### Adjusting biaxial strain in the (0001) plane to reach a set maximum zone-centre phonon frequency without LO shift for Al2Ni (CdI2 type)

The maximum zone-centre phonon frequency without LO shift of Al2Ni (CdI2 type) is to be brought to 405.3 cm⁻¹ (tolerance 0.6 cm⁻¹) by varying the biaxial strain in the (0001) plane. Each run uses SevenNet-0 in SevenNet 0.13.0. Runs can be set up at 0, +0.5, +1 and +1.5 %. Intermediate settings are not possible.

First run at 0 %: 393.1 cm⁻¹. The starting setting was the end of the available range, and its value was too low. The search can move in one direction only. Next: +0.5 %, giving 399.1 cm⁻¹. Straight-line estimate: +1.02 %. Next run at the nearest available setting, +1 %. Result 402.8 cm⁻¹. A linear estimate gives about +1.34 %. Run at +1.5 %, nearest possible: 405.3 cm⁻¹. The target was 405.3 cm⁻¹, and this result is within tolerance. Done.